## Searching crystals of space group I-4m2 for a chosen heat capacity at 300 K

We're looking among 16 crystals of space group I-4m2 for one with a heat capacity at 300 K of 20.23 J/(K·mol of atoms), give or take 0.40 J/(K·mol of atoms). Each candidate is calculated with PET-OMAD-S in UPET 0.3.1, one after the other. The table below lists the volume per atom for every candidate, taken from earlier calculations.

```
candidate  volume per atom (Å³)
Be2CdS3                   17.20
AlGa2Sb3                  28.72
Mg2ZnTe3                  31.48
Ga3As2N                   18.32
AlB2AsP2                  14.95
AlGa2P3                   20.23
Al3Sb2P                   25.90
In3SbAs2                  30.30
B3PN2                      7.57
In3As2P                   27.27
MgCd2Te3                  33.94
GaB2SbAs2                 17.83
AlIn4As5                  27.10
ZnCd2Te3                  32.09
B3AsN2                     8.10
Al3As2N                   17.75
```

We can lean on what is known for crystals of space group I-4m2. There, those with a larger volume per atom have mostly shown a higher heat capacity at 300 K, and this guides the choice.

For the first run we take B3AsN2 and get 12.92 J/(K·mol of atoms). Too low. We go to a larger volume per atom and take Al3Sb2P, whose volume per atom is 25.90 Å³. That gives 22.28 J/(K·mol of atoms). If we draw a straight line through the last two points, the target sits at a volume per atom near 22.00 Å³. The closest remaining candidate is AlGa2P3, at 20.23 Å³, which gives 21.59 J/(K·mol of atoms). The result is above the target, so we pick a crystal with a smaller volume per atom, namely Be2CdS3 at 17.20 Å³, and get 20.26 J/(K·mol of atoms). That is within the tolerance, so this crystal is the one we were looking for, found after four runs.